For TiAlBi2O6 (P4/mmm), the aim is a lattice parameter a of 3.8741 Å within 0.0030 Å, reached by varying the pressure. The runs use PBE in Quantum ESPRESSO 7.5. Calculations are available only at the settings 0, 3, 6 and 9 GPa.

A first calculation at 0 GPa yields 3.8948 Å.

It is known that pressure usually shortens the lattice parameters. As the result so far is too high, the search moves to 6 GPa, where the value is 3.8561 Å.

The last two runs, joined by a straight line, point to roughly 3.2 GPa. At 3 GPa, the closest setting that can be used, the result is 3.8748 Å.

With the result inside the tolerance, the search is complete after three runs.